Among 11 crystals of space group I4/mmm, one is sought whose formation energy equals -1.0263 eV/atom to within 0.1000 eV/atom. Calculations with r2SCAN in VASP 6.6.1 are made for a single candidate at a time.

The candidates and their mean nearest-neighbour distance, as obtained in earlier calculations, are tabulated below.

```json
[
  {"candidate": "Zr4TiC2N3", "mean nearest-neighbour distance (Å)": 2.23},
  {"candidate": "BaC2", "mean nearest-neighbour distance (Å)": 1.84},
  {"candidate": "Sr2HgH6", "mean nearest-neighbour distance (Å)": 2.16},
  {"candidate": "Nb2O5", "mean nearest-neighbour distance (Å)": 1.91},
  {"candidate": "V2Al", "mean nearest-neighbour distance (Å)": 2.57},
  {"candidate": "MgCu2", "mean nearest-neighbour distance (Å)": 2.55},
  {"candidate": "Au8Pt", "mean nearest-neighbour distance (Å)": 2.88},
  {"candidate": "Pb4Bi2O", "mean nearest-neighbour distance (Å)": 2.78},
  {"candidate": "ZrNi2Si2", "mean nearest-neighbour distance (Å)": 2.38},
  {"candidate": "SrCu2S2", "mean nearest-neighbour distance (Å)": 2.54},
  {"candidate": "Sr3Ga2O6", "mean nearest-neighbour distance (Å)": 2.08}
]
```

In earlier work on crystals of space group I4/mmm, those with a larger mean nearest-neighbour distance were mostly found to have a higher formation energy. Candidates are picked with this in mind. The first candidate is Nb2O5, whose formation energy comes out at -2.7863 eV/atom. With the value below the target, a candidate with a larger mean nearest-neighbour distance is needed, and SrCu2S2 (2.54 Å) gives -1.0727 eV/atom. This meets the target of -1.0263 eV/atom to within tolerance, and the search among the crystals ends.